Which thickness of a film with (001) faces brings the density of states near the Fermi level of HfSi (Pnma) to 0.76 states/eV per atom, within 0.01 states/eV per atom? Calculations with WC, carried out in PySCF 2.15.1, settle this. Before these calculations, the structures were relaxed with PBEsol. Calculations can be run only at the settings 7.8, 10.4, 13 and 15.6 Å.

A first calculation at 15.6 Å gives 0.54 states/eV per atom. The opening run sat at one end of the range of settings. Its value is too low. This leaves only the settings on one side. The search continues with 10.4 Å, which yields 0.61 states/eV per atom. The value moved toward the target without reaching it. We therefore go on to 7.8 Å, which yields 0.76 states/eV per atom. The tolerance is satisfied. The search therefore ends.